The task is to find, among 15 crystals that contain silicon, a crystal with an effective hole mass of 1.117 mₑ, within 0.100 mₑ. Candidates are calculated one at a time with PBE in CP2K. The crystal structures had been relaxed beforehand with PBEsol.

For each candidate, the band gap from previous calculations is given in the table below.

```
candidate         structure  band gap (eV)
SnSiO4                 C2/m            2.1
TiSi4GeN8                Pm            2.0
SiGeO4                 P6_3            4.4
Zr2HfSi2GeN8             Cm            0.4
GeSiC2                 P3m1            2.2
Si3Ge                  Pmm2            0.5
Si2PbN4              P2_1/m            1.1
Si2GeSnO8                C2            3.5
TiNiSi         half-Heusler            0.8
HfSi2Ge4SnO16          C2/m            2.0
TiSiSn2O8              P3m1            2.9
Ti2Si3C5               P3m1            1.2
Si9Sn                  Imm2            0.3
ZrHf2Si3N8               P1            2.7
ZrSi2O6                  C2            5.3
```

Among crystals that contain silicon, those with a larger band gap have mostly had a larger effective hole mass in earlier results, and the search uses this as a guide.

The first candidate is TiSiSn2O8, with a calculated effective hole mass of 2.603 mₑ. The result is too high. The next candidate, TiNiSi, has a smaller band gap (0.8 eV) and gives 1.131 mₑ. This matches the target within the tolerance, so this crystal is the one sought.